For BaO (NiAs type) I wanted the share of Ba replaced by Sr at which the static permittivity reaches 16.13, within 0.50. I searched for it with r2SCAN+D3(BJ) calculations in the unnamed code. Runs can be done at 0, 33.3, 66.7, 83.3 and 100 % and at no other setting.

My first run was at 33.3 %. It gave 18.77. The value is too high, and one run alone does not show the direction. A second run at 83.3 % gave 14.39. Following a straight line through the last two runs leads to about 63 %. The nearest available setting, 66.7 %, gave 15.94. Since this lies within the tolerance, no further runs were needed. The search took three runs in total.